# Searching films that contain gallium for a given surface energy

Which of 14 films that contain gallium has a surface energy of 1.75 J/m², within 0.06 J/m²? The surface energy is calculated with PBEsol in Quantum ESPRESSO, one candidate at a time.

Known values of the mean nearest-neighbour distance, from earlier calculations:

| candidate | crystal structure | film | mean nearest-neighbour distance (Å) |
|---|---|---|---|
| Ga2AsN(11-20) | P3m1 | 5.4 Å | 2.04 |
| LiGaPb2O6(10-10) | P-31m | 9.3 Å | 1.93 |
| AlGa3In2N6(10-10) | P31m | 4.9 Å | 1.91 |
| GaIn2AsP2(010) | Imm2 | 12.3 Å | 2.44 |
| AlGaBP3(010) | Imm2 | 7.2 Å | 2.15 |
| GaN(110) | zinc blende | 8.0 Å | 1.90 |
| Li2AlGaO4(010) | C2/m | 4.3 Å | 1.87 |
| AlGaInN3(010) | Cm | 6.5 Å | 1.89 |
| Ga2InAs3(110) | Cmc2_1 | 12.0 Å | 2.46 |
| Li2GaRh(110) | F-43m | 4.2 Å | 2.49 |
| Sc2AlGaN4(110) | P4/mmm | 8.7 Å | 2.07 |
| Ga4InP5(11-20) | R3m | 5.9 Å | 2.36 |
| Al2GaAsP2(010) | Imm2 | 11.7 Å | 2.36 |
| GaCuSO(11-20) | P3m1 | 3.5 Å | 2.00 |

In earlier results for films that contain gallium, mean nearest-neighbour distance and surface energy mostly move in opposite directions. A candidate with a larger mean nearest-neighbour distance is therefore expected to have a lower surface energy. First: GaCuSO(11-20). Result: 0.04 J/m². Too low. Next comes Li2AlGaO4(010), with a smaller mean nearest-neighbour distance of 1.87 Å. Result: 1.99 J/m². A straight line through the last two results puts the target at a mean nearest-neighbour distance of about 1.89 Å. AlGaInN3(010) comes nearest among those left, at 1.89 Å, and gives 1.82 J/m². Above the target. AlGa3In2N6(10-10) has a larger mean nearest-neighbour distance, 1.91 Å, and gives 1.72 J/m². AlGa3In2N6(10-10) meets the target with 1.72 J/m², after four runs.